Goal: a band gap of 1.755 eV ± 0.020 eV for SiGe3O8 (Cmmm), by varying the biaxial strain in the (100) plane. Calculations: PBE, VASP. Runs are possible only at 0, +0.5, +1 and +1.5 %.

At 0 %: 1.874 eV. With the extreme setting the value is too high, which leaves settings on one side only. +1 % comes next and gives 1.627 eV.

Drawing a straight line through the last two results gives roughly +0.48 %. The closest setting, +0.5 %, yields 1.750 eV. This lies within the tolerance. Done after three runs.